Finding the biaxial strain in the (001) plane at which GaB2PN2 (I-4m2) reaches a target mean nearest-neighbour distance

The target for GaB2PN2 (I-4m2) is a mean nearest-neighbour distance of 1.778 Å, within 0.002 Å. The setting to find is the biaxial strain in the (001) plane, and MACE-MPA-0 calculations in MACE are used for it. Keep in mind that runs are restricted to 0, +1.2, +2.4 and +3.6 %.

A first run at 0 % comes out at 1.765 Å. So far the result is too low. We know that stretching a crystal usually moves its atoms apart. That points to +2.4 %, which gives 1.781 Å. The target is crossed somewhere between 0 % and +2.4 %, so we try +1.2 %. The result is 1.773 Å. No available setting hits 1.778 Å. It lies between the results of the neighbouring settings +1.2 % and +2.4 %, and both miss the tolerance. Closest is +2.4 % at 1.781 Å. By linear interpolation, the target would be reached at about +2.0 %.